At which biaxial strain in the (010) plane does the density of SnO2 (C222_1) reach 3.550 g/cm³, within 0.006 g/cm³? I answered this with PET-OMat-S calculations in UPET. Runs are possible at -1.5, -0.75, 0, +0.75 and +1.5 % and at no other settings.

First run: 0 %, result 3.578 g/cm³.
The result so far is too high. Since stretching a crystal usually lowers its density, I moved to +1.5 %, which gives 3.522 g/cm³.
From a linear estimate over the last two runs, the target should be near +0.75 %. The nearest setting I can use is +0.75 %: 3.549 g/cm³.
That is within the tolerance, so the search ends here.